The question addressed here is which of 11 crystals that contain oxygen reaches a band gap of 1.9 eV, allowing a deviation of 0.2 eV. Candidates were calculated singly with r2SCAN+D3(BJ) in GPAW. For each candidate, the mean nearest-neighbour distance has already been calculated. These values are collected below.

\begin{tabular}{lr}
\hline
candidate & mean nearest-neighbour distance (Å) \\
\hline
SiO2 (Fd-3m) & 1.61 \\
Si3GeC2O4 (C2) & 1.72 \\
MgSnO2 (P4mm) & 2.04 \\
ZnAl2GeO6 (P-6m2) & 1.85 \\
ScHO2 (Cmc2\_1) & 1.53 \\
ScHO2 (P6\_3/mmc) & 1.43 \\
InAuO (Cmme) & 2.13 \\
ZnO (wurtzite) & 1.96 \\
Cu2O (Pn-3m) & 1.84 \\
ZnBeO2 (P3m1) & 1.72 \\
MgSn3O4 (I4mm) & 2.07 \\
\hline
\end{tabular}

Among crystals that contain oxygen, a larger mean nearest-neighbour distance has in earlier results mostly gone together with a smaller band gap, and the search makes use of this.

The value obtained for SiO2, the starting candidate, is 6.1 eV. The value lies above the target. MgSn3O4, whose mean nearest-neighbour distance is larger at 2.07 Å, is therefore calculated next and gives 1.6 eV. The last two results define a straight line. It reaches the target at a mean nearest-neighbour distance of about 2.04 Å. Among those left, MgSnO2 is closest, at 2.04 Å, and gives 1.8 eV. The result falls within the tolerance, so this crystal is the one that was looked for, and the search ends after three runs.